Problem: at which biaxial strain in the (010) plane does the density of Zr2HfTiO8 (C222) reach 5.54 g/cm³, within 0.01 g/cm³? Calculations with LDA in SIESTA answer this. The calculations are restricted to the settings -3, -1.5, 0, +1.5 and +3 %.

A first calculation at 0 % returns 5.66 g/cm³. The current result is too high. It is known that stretching a crystal usually lowers its density. The search therefore moves to +3 %, which yields 5.55 g/cm³. The deviation from the target 5.54 g/cm³ is within the tolerance. The search ends here.